Using VASP 6.6.1 with PBEsol, we determined which strain along [100] under uniaxial stress brings the volume per atom of ZnHgS2 (P-4m2) to 22.131 Å³, allowing a deviation of 0.010 Å³. Runs are available at -0.75, 0, +0.75 and +1.5 % and at no other settings.

The initial setting of 0 % results in 22.154 Å³. Given that stretching a crystal usually gives it more volume, and that the value found so far is too high, the search continues at −0.75 %. The result there is 22.098 Å³. No available setting meets the tolerance. The target, 22.131 Å³, lies between the results for the neighbouring settings −0.75 % and 0 %, of which 0 % comes closer, at 22.154 Å³. Interpolating linearly between them places the target at approximately −0.31 %.